### Selection of a crystal with a target lattice parameter a from crystals with the zinc-blende structure

The target is a lattice parameter a of 4.77 Å, within 0.05 Å, among 10 crystals with the zinc-blende structure. The lattice parameter a is obtained for one candidate at a time from PBEsol+D3(BJ)+ATM calculations in GPAW. The following table gives the mean atomic mass of every candidate, which is known in advance.

```
candidate  mean atomic mass (u)
ZnSe                       72.2
ZnS                        48.7
CuI                        95.2
BAs                        42.9
GaN                        41.9
CrN                        33.0
MgS                        28.2
BP                         20.9
BN                         12.4
HfN                        96.2
```

Among crystals with the zinc-blende structure, a higher mean atomic mass has mostly gone with a larger lattice parameter a in earlier results, and the search makes use of this. The search begins with GaN, which gives 4.53 Å. Since the value is too low, a candidate with a higher mean atomic mass follows, namely ZnS with 48.7 u. The calculation gives 5.32 Å. A straight line through the last two results puts the target at a mean atomic mass of about 44.0 u. BAs comes nearest among those left, at 42.9 u. It gives 4.74 Å. This identifies the crystal sought, after three runs.